Searching crystals of four elements for a chosen formation energy

Here the question is which of 11 crystals of four elements reaches a formation energy of -2.79 eV/atom, within 0.06 eV/atom. We answer it by calculating one candidate after another with PBEsol in the unnamed plane-wave code.

The following table reports the mean nearest-neighbour distance of each candidate as known from earlier calculations.

```
candidate           mean nearest-neighbour distance (Å)
AlWSeS3 (Amm2)                                    2.341
Hf3Mo3C2N4 (P-3m1)                                2.226
MgZnCd2S4 (Pm)                                    2.406
ZrAlWC (P-6m2)                                    2.346
Hf2SiGeO8 (Cmmm)                                  1.872
Hf2Ti3MoN6 (Cm)                                   2.111
HfNbV2N4 (P3m1)                                   2.112
ZnCu2PbSe4 (I-42m)                                2.435
ZnCd5Se3S3 (P3m1)                                 2.513
GaIn3SbAs3 (Amm2)                                 2.603
AlGaIn4Sb6 (P3m1)                                 2.747
```

For crystals of four elements, earlier results link a larger mean nearest-neighbour distance to a higher formation energy in most cases, and the search relies on this link.

A calculation for Hf3Mo3C2N4, the first candidate, yields -0.55 eV/atom.

To bring the result down, the next candidate is Hf2SiGeO8, whose mean nearest-neighbour distance of 1.872 Å is smaller. It gives -2.77 eV/atom.

This crystal is the one the search looks for, so the search ends.